The target was a volume per atom of 10.830 Å³, within 0.800 Å³, among 14 crystals of two elements. Calculations used vdW-DF3-opt2 in Quantum ESPRESSO, one candidate at a time. For all candidates, the mean atomic mass was known beforehand:

| candidate | structure | mean atomic mass (u) |
|---|---|---|
| Si7Ge | R-3m | 33.65 |
| Ag3Hg | Cu3Au type | 131.05 |
| NbO2 | fluorite | 41.63 |
| Bi4Se3 | R-3m | 153.26 |
| CuPd | CsCl type | 84.98 |
| CdTe | wurtzite | 120.00 |
| La4O | Pm-3m | 114.33 |
| MoB2 | I4_1/amd | 39.19 |
| SiSe2 | CdI2 type | 62.01 |
| AuSn4 | Ccce | 134.36 |
| LaN | rock salt | 76.46 |
| Zr3C2 | P-3m1 | 59.54 |
| RuO2 | rutile | 44.36 |
| HfTe2 | CdI2 type | 144.56 |

Among crystals of two elements, a higher mean atomic mass had mostly gone with a larger volume per atom in earlier results. The search used this as a guide, within crystals of two elements only.

The first calculation, for MoB2, returned 8.723 Å³. Since the value fell short of the target, RuO2 was chosen for its higher mean atomic mass of 44.36 u. Its result was 10.482 Å³. This was the crystal sought, and the search for 10.830 Å³ ended after two runs.